# Finding the biaxial strain in the (110) plane that gives Be2Ge (antifluorite) its wanted mean nearest-neighbour distance

The aim is to find the biaxial strain in the (110) plane at which Be2Ge (antifluorite) attains a mean nearest-neighbour distance of 2.350 Å, to within 0.001 Å. Calculations with PBE in GPAW provide the answer. Only the settings 0, +0.75, +1.5 and +2.25 % enter the calculations, so the answer must come from among them.

The first run, at 0 %, gives 2.335 Å.

The current result is too low, and stretching a crystal usually moves its atoms apart. The next run therefore uses +1.5 % and yields 2.345 Å.

The two most recent runs define a straight line that meets the target at about +2.25 %. The run at +2.25 %, the nearest available setting, gives 2.351 Å.

With this result inside the tolerance, the search concludes.